# Matching a set shear modulus within crystals of space group R-3m

One candidate at a time, calculations with PET-OMAD-S in UPET determine the shear modulus until one of 8 crystals of space group R-3m gives 53.23 GPa within 4.00 GPa. For each candidate, the volume per atom is already known from earlier calculations:

```
candidate,volume per atom (Å³)
TlBiTe2,33.6
ZrSn3S8,23.0
YCuO2,15.0
Al2PN,11.8
CuIr,12.9
TiMo2B6,8.5
Nb3W,17.0
CuSbS2,18.0
```

For crystals of space group R-3m, earlier results link a larger volume per atom to a lower shear modulus in most cases. The choice of the next candidate follows this trend. Starting with CuIr, the search obtains 111.03 GPa. That is too high, so the next candidate has a larger volume per atom: ZrSn3S8, with a volume per atom of 23.0 Å³. It gives 27.62 GPa. A straight line through the last two results puts the target at a volume per atom of about 19.9 Å³. Among the remaining candidates, CuSbS2 comes nearest (18.0 Å³) and gives 21.96 GPa. CuSbS2 moves the result away from the target, which shows that the volume per atom alone does not decide the outcome. Since the value lies below the target, the search picks YCuO2, whose volume per atom of 15.0 Å³ is smaller. It gives 54.25 GPa. The crystal therefore fits the target, which ends the search.